Question: at which strain along [11-20] under uniaxial stress does Si2GeC (R3m) reach a Fermi velocity of 5.99 ×10⁵ m/s, to within 0.04 ×10⁵ m/s? The answer comes from PBE calculations run in VASP. Runs exist for -0.75, 0, +0.75 and +1.5 % and for no other settings.

At 0 %, the first result is 6.26 ×10⁵ m/s.

This is too high. A single run can't tell us which way to move, so the next run is at +1.5 %, giving 5.83 ×10⁵ m/s.

A linear estimate from the last two runs points to about +0.94 %. We use +0.75 %, the closest setting available, and get 6.01 ×10⁵ m/s.

This lands within the tolerance around the target of 5.99 ×10⁵ m/s, so no further runs are needed.

The table below lists every run from the text above, from first to last.

```
strain (%)  mean Fermi velocity (×10⁵ m/s)
0                                     6.26
1.5                                   5.83
0.75                                  6.01
```